Problem: at which strain along [111] under uniaxial stress does the minimum direct gap of KTaO3 (cubic perovskite) reach 2.617 eV, within 0.010 eV? We answer this with PBEsol calculations in FLEUR MaX-R8.1. All geometries come from an earlier relaxation with PBE. Calculations are available only at the following settings: -4.5, -3, -1.5 and 0 %.

A first calculation at 0 % returns 2.692 eV.

Here the first result is too high, and it came from an extreme setting. That leaves settings on one side only. Taking -3 % next, we obtain 2.522 eV.

Drawing a straight line through the last two points gives an estimate of about -1.3 %. We run the nearest setting, -1.5 %, and get 2.612 eV.

That value lies close enough to the target of 2.617 eV, and the search stops after three runs.